# NaFeO2 (C2/m): reaching a target volume per atom by varying the biaxial strain in the (001) plane

Which biaxial strain in the (001) plane gives NaFeO2 (C2/m) a volume per atom of 10.80 Å³? A result within 0.02 Å³ counts as a hit. Runs are made with PET-OMat-S in UPET. The calculations can be done only at -1.5, -0.75, 0, +0.75 and +1.5 %.

We start at 0 %. The result is 10.98 Å³. The last result was too high. The next step follows from the fact that stretching a crystal usually gives it more volume. We therefore try -1.5 %. The run gives 10.73 Å³. A linear estimate from the last two runs points to about -1.08 %. We take the nearest setting, -0.75 %. The result is 10.85 Å³. The settings -1.5 % and -0.75 % sit next to each other, and 10.80 Å³ lies between their results. The tolerance is not met by either. The nearest result is 10.85 Å³, from -0.75 %. A straight line through both results crosses 10.80 Å³ at about -1.06 %.